# The mean nearest-neighbour distance of Ga2Se3 (Cc) as a function of biaxial strain in the (001) plane

This brief looks for the biaxial strain in the (001) plane at which Ga2Se3 (Cc) has a mean nearest-neighbour distance of 2.3977 Å, to within 0.0005 Å. The calculations use PBEsol and are run with GPAW. For reference, the available settings are -2.25, -1.5, -0.75 and 0 %, and no others.

Starting at 0 %, the calculation gives 2.4002 Å. The value so far is too high. Since stretching a crystal usually moves its atoms apart, the next run moves to −1.5 %, which gives 2.3947 Å. From the last two runs, a linear estimate gives roughly −0.68 %. The next run is at −0.75 %, the nearest available setting, with a result of 2.3975 Å. That is close enough to the target of 2.3977 Å, and the search stops here.